Finding the biaxial strain in the (110) plane at which TiN (rock salt) reaches a set density

Sought is the biaxial strain in the (110) plane that brings the density of TiN (rock salt) to 5.40 g/cm³, to within 0.02 g/cm³, as calculated with LDA in VASP. The setting must be one of -1.5, 0, +1.5 and +3 %, as no other runs are possible.

Run one is made at 0 % and gives 5.64 g/cm³. So far the result is too high, and stretching a crystal usually lowers its density. This points to +3 % as the next setting. It gives 5.41 g/cm³. That result is close enough to the target of 5.40 g/cm³, and the search stops after two runs.